**Screening point defects in crystals that contain tungsten for a given change in volume per atom**

We search 11 point defects in crystals that contain tungsten for a change in volume per atom of -1.7 %, within 0.1 %, calculating one candidate after another with rev-vdW-DF2 as implemented in VASP 6.6.1.

Each candidate's distance to the site's neighbours has been calculated before, and the values are gathered here.

```
candidate   crystal structure                      defect  mean distance to neighbours (Å)
W3MoTe2Se6               Pmm2   I-doped, cell of 24 atoms                           2.7610
WMoTe3Se                P-3m1  Cl-doped, cell of 36 atoms                           2.4981
WMo3Se8                  Pmm2  Nb-doped, cell of 24 atoms                           2.5713
TiWTe2Se2               P-6m2                     12.5% P                           2.4526
WMoSe2S2                 P3m1  Sb-doped, cell of 24 atoms                           2.7855
WMo3Te8                 P-6m2   V-doped, cell of 36 atoms                           2.6933
ZrWTe2Se2                P3m1  Sb-doped, cell of 24 atoms                           2.9717
NbWSe3S                  P3m1                    16.7% As                           2.5697
W4TeSe6S                 P3m1  Br-doped, cell of 48 atoms                           2.6486
WMoTe3S                  P3m1  Ta-doped, cell of 24 atoms                           2.6283
WMoTe2S2                 P3m1   N-doped, cell of 24 atoms                           2.0006
```

The choice is guided by earlier results for point defects in crystals that contain tungsten: those whose distance to the site's neighbours is larger mostly have a change in volume per atom that is larger. Our first calculation, for I-doped W3MoTe2Se6, yields -0.5 %. With the result above the target, we try TiWTe2Se2 with 12.5% P, whose distance to the site's neighbours of 2.4526 Å is smaller. Its result is -1.7 %. So this crystal is the one sought, found in two runs.